Calculations with vdW-DF in SIESTA were run on one candidate at a time to find which of 11 crystals that contain magnesium had a band gap of 2.48 eV, within 0.10 eV. The following values of mean nearest-neighbour distance, one per candidate, came from earlier calculations.

```
candidate,structure,mean nearest-neighbour distance (Å)
Mg2Si,antifluorite,2.785
MgH2,Pnma,1.998
LaMg3,Fm-3m,3.277
MgCdS2,P3m1,2.519
MgZrSeC,P3m1,2.243
MgSe,rock salt,2.806
MgH2,Pbcn,1.933
MgZn2,cubic Laves,2.769
MgCdSeS,P3m1,2.572
LiMgH2,P4/mmm,2.071
SrMg3,Fm-3m,3.352
```

For crystals that contain magnesium, earlier results indicated that band gap mostly fell as mean nearest-neighbour distance rose, with a larger mean nearest-neighbour distance giving a smaller band gap. Candidates were chosen accordingly.

Starting with MgZrSeC, the result was 1.09 eV. The result was below the target, so the next candidate had a smaller mean nearest-neighbour distance. This was MgH2 (Pbcn) (1.933 Å), which gave 4.14 eV. A straight line through the last two results put the target at a mean nearest-neighbour distance of about 2.102 Å. Of the remaining candidates, LiMgH2 came nearest, with 2.071 Å, and it gave 0.00 eV. A straight line through the last two results gave about 1.988 Å for the mean nearest-neighbour distance at the target. The candidate left closest to this was MgH2 (Pnma), at 1.998 Å, and it gave 2.45 eV. This crystal met the tolerance, and the search ended with it. In total, four runs were made.